### Matching a target band gap within a set of films with (101) faces

We want to find, among 10 films with (101) faces, one with a band gap of 4.216 eV (within 0.100 eV). Each candidate is calculated in turn using HSE06 in the unnamed code.

From earlier calculations, the mean nearest-neighbour distance of each candidate is already known:

```
candidate      crystal structure    film  mean nearest-neighbour distance (Å)
HfO2(101)               P4_2/nmc   5.8 Å                                 2.09
BiVO4(101)                I4_1/a   4.7 Å                                 1.76
BeO(101)                P4_2/mnm   4.6 Å                                 1.51
LaZnPO(101)               P4/nmm   3.6 Å                                 2.29
Ba3Lu2O6(101)             I4/mmm   4.2 Å                                 2.23
ScVO4(101)                I4_1/a  13.2 Å                                 1.77
TiO2(101)               I4_1/amd  10.5 Å                                 1.85
Sr3Al2O6(101)             I4/mmm   3.7 Å                                 1.99
SiO2(101)               P4_12_12   8.2 Å                                 1.62
GeO2(101)               P4_12_12   8.2 Å                                 1.75
```

In films with (101) faces, the mean nearest-neighbour distance and band gap have tended to move in opposite directions in earlier results: a larger mean nearest-neighbour distance mostly means a smaller band gap. That guides the search.

The first candidate is Sr3Al2O6(101), with a band gap of 3.980 eV.

Too low, so the next choice is TiO2(101), whose mean nearest-neighbour distance is smaller at 1.85 Å. The result is 4.158 eV.

With this result the crystal counts as a match for 4.216 eV, and no further candidates need to be checked.